### Worked example: which pressure yields the wanted static permittivity for ZrGeO4 (Cmmm)

Our target is a static permittivity of 23.36 for ZrGeO4 (Cmmm), with a tolerance of 0.09. The quantity to vary is the pressure. Calculations are done with PBEsol in Quantum ESPRESSO. Only the settings 0, 1.5, 3, 4.5 and 6 GPa are available for the calculations.

The first run is at 0 GPa. It gives 24.65.
The first setting lies at the end of the range. Its value is too high. So the search continues on the one side that is left, with 1.5 GPa. This gives 24.15.
We draw a straight line through the last two results. It meets the target near 3.9 GPa. We run at 4.5 GPa, the closest setting, and get 23.30.
That is close enough to 23.36. No further run is needed.